# Finding the biaxial strain in the (0001) plane for a set Fermi velocity in HfMoCN (P3m1)

The search varies the biaxial strain in the (0001) plane until the Fermi velocity of HfMoCN (P3m1) matches 3.70 ×10⁵ m/s within 0.01 ×10⁵ m/s, using PBE in FLEUR. The calculations use crystal structures relaxed beforehand with another method, PBEsol. Runs are possible at -3, -2, -1 and 0 % only.

The initial setting is 0 %, and the result is 3.55 ×10⁵ m/s. The first result, from a setting at the end of the range, lies below the target. The remaining settings all lie on one side, and the search picks −1 % from them. This run returns 3.59 ×10⁵ m/s. A straight line through the two latest results meets the target near −3.8 %. The closest available setting is −3 %, which gives 3.71 ×10⁵ m/s. This lies within the tolerance, so the search stops here.